## Steering the band gap of ZnS (zinc blende) with the share of S replaced by Se

The goal is to find the share of S replaced by Se at which the band gap of ZnS (zinc blende) comes to 1.321 eV, give or take 0.030 eV. The tool for this is PBEsol, run in VASP 6.6.1. Runs were possible at a fixed set of values, namely 0, 25, 50, 75 and 100 %.

The search begins at 100 %, which gives 1.232 eV.

The first result, from an end of the range, was too low. All remaining settings lie on one side of it. The next choice is 50 %. That run returns 1.546 eV.

By a linear estimate, the target lies near 86 %. The next run uses the closest setting, 75 %. It returns 1.387 eV.

The search ends without a match. Settings 75 % and 100 % are neighbours, and the target of 1.321 eV lies between their results. Neither result is within the tolerance, though. The closer of the two is 75 %, at 1.387 eV. A straight line between them would reach the target at about 86 %.